This section searches for the pressure that brings the lattice parameter c of Cs2Zn3SeN2 (P6/mmm) to 7.1505 Å, within 0.0400 Å. All runs use PBE in VASP 6.6.1. For this question, the available settings are 0, 1.5, 3 and 4.5 GPa, and we cannot compute any values in between.

We start at 1.5 GPa and obtain 6.7455 Å.

So far the result is too low. We know that pressure usually shortens the lattice parameters. This points to 0 GPa, which yields 7.1531 Å.

The run at 0 GPa gives 7.1531 Å and so meets the target. In all, we make two runs.